We look for a band gap of 2.52 eV, within 0.10 eV, among 14 crystals of space group I-4m2. The candidates are calculated one after the other with LDA, run in CP2K.

The volume per atom of each candidate has been calculated before. These results are collected below.

```
candidate	volume per atom (Å³)
GeSb2S4	22.1
AlSb2As3	27.4
TiGeO4	10.7
GeSb2Te4	30.6
Si2CO2	10.3
Ga2InSb3	29.7
AlB2AsP2	14.6
AlB2As3	16.0
AlGa2Sb3	28.0
Ga7SbAs6	23.0
AlIn2Sb3	31.8
In2CuAsSe2	25.0
Zn5TeSe2S2	21.5
GeSb2Se4	25.0
```

In earlier results for crystals of space group I-4m2, crystals with a larger volume per atom mostly show a smaller band gap. The choice of candidate follows this trend.

We start the search with GeSb2S4 and obtain 0.00 eV. The value is below the target. We therefore choose Si2CO2, which has a smaller volume per atom of 10.3 Å³, and obtain 2.63 eV. Drawing a straight line through the last two results, we expect the target near a volume per atom of 10.8 Å³. The closest remaining candidate is TiGeO4 at 10.7 Å³, and it gives 2.48 eV. The result lies within the tolerance, so we have found the crystal we wanted after three runs.